# Picking a crystal from crystals that contain titanium to match a set elastic constant C12

Here I look among 10 crystals that contain titanium for one with an elastic constant C12 of 148.26 GPa within 4.00 GPa, calculating each candidate in turn with PET-OMat-S in UPET. The table below shows the volume per atom for every candidate, taken from earlier calculations.

| candidate | structure | volume per atom (Å³) |
|---|---|---|
| TiMoSe2 | P-3m1 | 16.930 |
| TiAlPt2 | P4/mmm | 15.058 |
| Ti3VO8 | P-4m2 | 11.671 |
| TiNbAl6 | P4/mmm | 15.922 |
| TiTaNb4N6 | P3m1 | 10.834 |
| TiCoCuAg | P4mm | 14.185 |
| MgTiCu2O4 | P-6m2 | 11.531 |
| Ti2VCN2 | I4mm | 9.513 |
| ScTi2BiO6 | R3 | 11.961 |
| HfTi5O6 | P-6 | 10.873 |

I choose using a trend from earlier results for crystals that contain titanium: where the volume per atom is larger, the elastic constant C12 is mostly lower. The first candidate is Ti3VO8. Its elastic constant C12 is 222.87 GPa. The result is above the target. Next I try TiNbAl6, whose volume per atom is larger (15.922 Å³), and obtain 82.82 GPa. The straight line through the last two results crosses the target at a volume per atom of about 13.936 Å³. I therefore calculate TiCoCuAg (14.185 Å³), which gives 131.91 GPa. The value is too low, so the next candidate is ScTi2BiO6, with a smaller volume per atom of 11.961 Å³. It yields 150.75 GPa. This crystal is the answer, and I need no further candidates.